**Finding a crystal with a chosen ionisation energy among films that contain mercury**

The question in this section is which of 9 films that contain mercury has an ionisation energy of 5.811 eV, to within 0.030 eV. The ionisation energy was calculated one candidate at a time with LDA in SIESTA. Prior to the calculations reported here, each structure was relaxed with PBEsol.

The table below lists the band gap of each candidate, taken from earlier calculations.

```
candidate           crystal structure   film  band gap (eV)
HgS(10-10)                     P6_3mc  7.2 Å          0.202
Hg4TeSeS2(010)                     Cm  8.6 Å          0.937
Zn3Hg2Te5(100)                  I-4m2  4.4 Å          1.884
CdHgTeS(11-20)                    R3m  4.4 Å          1.825
Zn4HgTe2Se3(11-20)                R3m  4.2 Å          2.430
Hg3Te2Se(11-20)                  P3m1  9.0 Å          0.870
AlGaHgO4(11-20)                   R3m  7.8 Å          1.235
ZnHgS2(11-20)                    P3m1  5.9 Å          2.096
Cd3HgTe4(010)                      Cm  9.2 Å          1.520
```

Previous results indicate that, for films that contain mercury, those with a larger band gap tend to have a higher ionisation energy as well. I used this to select the candidates.

1. The calculation for Zn3Hg2Te5(100), the first candidate, gives 5.176 eV.
2. The value is below the target, so the next candidate has a larger band gap. This is Zn4HgTe2Se3(11-20) (2.430 eV), which gives 5.826 eV.

As this falls within the tolerance, this crystal is the one sought, and no further crystals were examined.